Target: an electron affinity of 3.192 eV, within 0.100 eV, among 13 films that contain sulfur. Each candidate is calculated with PBE in GPAW with local orbitals, one after the other. Before these calculations, all structures had been relaxed with PBEsol. Earlier calculations provide the band gap for the candidates as follows.

```
candidate         crystal structure                    film  band gap (eV)
VBS4(100)                       I-4                   5.1 Å            0.4
ZrTiS4(010)                  P2_1/m                   3.7 Å            1.4
Na2YBiS4(11-20)                   –   8 Å, Y at the surface            2.7
Si5S2O8(001)                      –   9 Å, S at the surface            3.2
TiS2(110)                     I-42d                   9.5 Å            1.2
CuInS2(110)                   I-42d                   5.8 Å            1.0
Na2Zn2S3(010)                P2_1/c                   3.5 Å            2.6
ZnBeS2(11-20)                   R3m                   5.4 Å            2.6
NaBiS2(11-20)                     –  8 Å, Bi at the surface            1.8
NaBiSeS(11-20)                  R3m                   8.2 Å            1.7
Na2BiSbS4(11-20)                  –  8 Å, Sb at the surface            1.7
GaCuSeS(010)                     Cc                   7.7 Å            1.3
HgS(11-20)                 wurtzite                   4.2 Å            1.6
```

Earlier results for films that contain sulfur show that those with a larger band gap mostly have a smaller electron affinity. The search uses this to choose the next candidate.

The first candidate is NaBiS2(11-20), with an electron affinity of 2.973 eV. The result lies below the target. Next is NaBiSeS(11-20), whose band gap of 1.7 eV is smaller, and the calculation gives 3.145 eV. This crystal meets the target of 3.192 eV, found after two runs.